This section describes a search for the share of N replaced by P that brings the lattice parameter a of BN (zinc blende) to 4.514 Å, with a tolerance of 0.050 Å. All runs use SevenNet-l3i5 in SevenNet. Only the settings 0, 25, 75 and 100 % are available for runs.

The search is started at 25 %, where 3.834 Å is found. As the value falls short of the target and the direction of change is not yet known, a further run at 75 % is carried out. It yields 4.334 Å.

A linear estimate places the target at about 93 %. Since 100 % is the nearest setting available, the next run is made there, with a result of 4.545 Å. The target is thereby met within the tolerance, so no further runs are made.